### Minimum direct gap across crystals of space group R-3m that contain sulfur: search for a target value

Sought here is a crystal among 8 crystals of space group R-3m that contain sulfur with a minimum direct gap of 2.5 eV, within 0.1 eV. Values come from rev-vdW-DF2 in Quantum ESPRESSO 7.5, one candidate at a time.

The volume per atom of each candidate is known from earlier calculations, as listed below.

```
candidate  volume per atom (Å³)
AlSiS                     21.61
GaS                       21.81
Bi2Te2S                   31.61
Pb2SeS                    27.87
La2Te2S                   34.90
Bi2S3                     26.07
BS                        13.67
SnS2                      23.48
```

The choice is guided by earlier results for crystals of space group R-3m that contain sulfur: where the volume per atom is larger, the minimum direct gap is mostly smaller.

A first calculation, for SnS2, returns 1.0 eV. Too low. Turning to a smaller volume per atom, the next candidate is AlSiS (21.61 Å³), which gives 1.3 eV. Drawing a straight line through the last two points suggests a volume per atom of roughly 14.13 Å³, so BS (13.67 Å³) is next. It gives 3.2 eV. After three runs, the search ends with no crystal found. The rule behind the search, together with the results obtained, places the wanted volume per atom between 13.67 Å³ and 21.61 Å³. None of the remaining untried candidates lies there. Closest: BS, with 3.2 eV.